This section describes a search for the share of S replaced by Se that brings the Young's modulus of Li2MgSnS4 (Pc) to 30.0 GPa, with a tolerance of 0.8 GPa. All runs use SevenNet-0 in SevenNet. Only the settings 12.5, 50, 75 and 100 % are available for runs.

The search is started at 50 %, where 33.3 GPa is found. The value obtained so far lies above the target. To determine the direction in which to proceed, a run at 12.5 % is added, and 37.4 GPa is obtained. A straight line through the last two runs reaches the target at about 80 %. The nearest available setting, 75 %, is used next and gives 31.4 GPa. The last two runs are joined by a straight line, which meets the target at roughly 90 %. A run at 100 %, the nearest available setting, yields 27.5 GPa. No setting meets the tolerance. The target of 30.0 GPa lies between the results for the neighbouring settings 75 % and 100 %, but neither result is close enough. The closest is 75 %, with 31.4 GPa. A straight line between the two results reaches the target at about 84 %.